This entry records a search for the biaxial strain in the (001) plane at which NaNiO2 (C2/m) has a volume per atom of 9.637 Å³, to within 0.020 Å³. All runs use PBEsol in VASP. The accessible settings are limited to -3.6, -2.4, -1.2 and 0 %, and the answer is therefore confined to these values.

The series began at 0 %, with a result of 9.784 Å³. Since the value so far is too high and stretching a crystal usually gives it more volume, the search continued with −2.4 %. This run gave 9.477 Å³. The last two results, joined by a straight line, indicate roughly −1.1 %. At −1.2 %, the closest setting, the result was 9.630 Å³. This result falls within the accepted tolerance around the target of 9.637 Å³. No further setting was tested.